This page tracks a search through 10 crystals of two elements for an effective electron mass of 0.506 mₑ within 0.030 mₑ, with each candidate calculated separately in VASP 6.6.1 at the SCAN level. Structure relaxation was done separately with PBEsol before the calculations shown here. Earlier calculations already give the band gap of each candidate, as listed in the table below.

```
candidate	structure	band gap (eV)
MnO	R-3m	1.74
CdTe	zinc blende	1.02
BaI2	Pnma	3.68
CdSe	zinc blende	0.96
HfO2	Pca2_1	4.87
BaBr2	Pnma	4.74
Al2O3	C2/m	5.38
Si5Sn3	Cm	0.41
TiO2	fluorite	1.58
BiS2	C2/m	1.18
```

Earlier results for crystals of two elements show that those with a larger band gap mostly have a larger effective electron mass, and this guides which candidate to try next.

1. The search begins with BaBr2, at 0.640 mₑ.
2. The target lies below this value. The next crystal should have a smaller band gap, and BaI2, at 3.68 eV, is chosen. Its result is 0.547 mₑ.
3. Because the result is too high, we choose MnO next, whose band gap of 1.74 eV is smaller. Its value is 0.331 mₑ.

The search ends here without a match. Going by the results so far and the rule that guided the search, the crystal we are after should have a band gap between 1.74 eV and 3.68 eV, but none of the candidates we have not yet tried falls in that range. The closest result came from BaI2, at 0.547 mₑ.